Question: at what strain along [0001] under uniaxial stress does the density of Ta2NbCo8Mo (P3m1) reach 11.20 g/cm³, within 0.01 g/cm³? I answered this with PBE calculations in VASP. There are no runs outside -1.6, -0.8, 0, +0.8 and +1.6 %, so intermediate settings cannot be checked.

At 0 % the result is 11.28 g/cm³. The last value is too high, and stretching a crystal usually lowers its density. The next setting is therefore +0.8 %, with a result of 11.24 g/cm³. A straight-line estimate through the last two runs gives about +1.60 %. Running the nearest setting, +1.6 %, yields 11.20 g/cm³. That is within the tolerance of the target, so the search stops here after three runs.